Solution: the pressure needed for a given mean nearest-neighbour distance of KF (rock salt)

At which pressure does the mean nearest-neighbour distance of KF (rock salt) reach 2.534 Å, within 0.009 Å? Calculations with optB88-vdW in CP2K 2026.2 answer this. Runs are possible at 0, 4, 8 and 12 GPa and at no other setting.

A first run is made at 0 GPa, and it gives 2.664 Å.

It is known that pressure usually brings the atoms closer together. Since the value so far is too high, this points the search toward 8 GPa, and that setting gives 2.530 Å.

Since this value lies within the tolerance, no further run is needed.